The aim is a crystal among 13 crystals of space group P-3m1 whose maximum zone-centre phonon frequency without LO shift is 183 cm⁻¹, within 30 cm⁻¹. The maximum zone-centre phonon frequency without LO shift is obtained with r2SCAN+D3(BJ) in VASP for one candidate after another.

The table lists the known mean atomic mass of every candidate.

| candidate | mean atomic mass (u) |
|---|---|
| ZrSnS4 | 56.36 |
| Mg2Ga2Te2S3 | 59.94 |
| Mg2Al2Te2S3 | 50.44 |
| SiH | 14.55 |
| BTe | 69.20 |
| BSe | 44.89 |
| WTeSe | 130.14 |
| YI | 107.90 |
| Ga2SeS | 62.62 |
| ZrSnTe4 | 120.06 |
| BeTe | 68.31 |
| ZrTiS4 | 44.56 |
| BeSe | 43.99 |

Earlier data on crystals of space group P-3m1 show that the maximum zone-centre phonon frequency without LO shift is mostly lower where the mean atomic mass is higher. This holds for crystals of space group P-3m1 and directs the search.

For BSe, the first candidate, the maximum zone-centre phonon frequency without LO shift comes out as 1043 cm⁻¹. Too high, so the search moves to a higher mean atomic mass. YI, with 107.90 u, gives 202 cm⁻¹. The crystal matches the target of 183 cm⁻¹. The search ends after two runs.